# Screening crystals of three elements by band gap

Among 11 crystals of three elements, we look for one with a band gap of 1.6 eV within 0.1 eV, calculating the band gap with DD-r2SCANH in VASP for one candidate at a time. A relaxation with HSE06 provides the crystal structures used here. Each candidate comes with a known mean atomic mass, collected in the table below.

```
candidate          mean atomic mass (u)
AlAuSe2 (I-42d)                   95.47
Mg3Hg2Se5 (I-4m2)                 86.90
B2SbAs (P-4m2)                    54.58
YCuO2 (P6_3/mmc)                  46.11
MgZnS2 (P3m1)                     38.45
SbNO (I2_12_12_1)                 50.59
AlAuTe2 (I-42d)                  119.79
LiGaO2 (R-3m)                     27.17
CaTiO3 (I4/mcm)                   27.19
AlAuS2 (I-42d)                    72.02
CdGeP2 (I-42d)                    61.75
```

For crystals of three elements, earlier results link a higher mean atomic mass to a mostly smaller band gap, and the search relies on this link.

We begin with CaTiO3, which gives 4.3 eV. This is too high, so we turn to a crystal with a higher mean atomic mass: Mg3Hg2Se5, with 86.90 u, which gives 1.6 eV. This crystal is the one the search looks for, so it ends here.